Target effective hole mass for AlInO3 (P6_3/mmc) and the biaxial strain in the (0001) plane that yields it

This entry searches for the biaxial strain in the (0001) plane at which AlInO3 (P6_3/mmc) has an effective hole mass of 1.53 mₑ, within 0.01 mₑ. All runs use PBEsol in the unnamed code. Runs are available only at -2, -1, 0, +1 and +2 %.

First run: 0 %, giving 1.45 mₑ. Too low. A second run at +2 % shows which way to go. It gives 1.37 mₑ.

A linear estimate from the last two runs puts the target at about −2.0 %. The next run is at −2 %, the nearest setting. Result: 1.59 mₑ. The last two runs, joined by a straight line, point to about −0.9 %. The closest available setting is −1 %, which gives 1.53 mₑ. This is within the tolerance. The search ends.